### Finding the pressure that gives Mo2C (Pbcn) a chosen lattice parameter a

At what pressure does the lattice parameter a of Mo2C (Pbcn) reach 4.6706 Å, to within 0.0020 Å? We answer this with calculations using LDA in GPAW 26.7.0. Only the settings 0, 2.5, 5 and 7.5 GPa are open to calculation, and no values in between can be tried.

We begin at 0 GPa and obtain 4.6816 Å.

So far the value is too high. Physics gives a clear hint here: pressure usually shortens the lattice parameters. Following that hint, we move to 5 GPa and obtain 4.6603 Å.

The last two points, joined by a straight line, reach the target at about 2.6 GPa. At 2.5 GPa, the nearest setting, the result is 4.6707 Å.

This meets the tolerance, and no further runs are needed.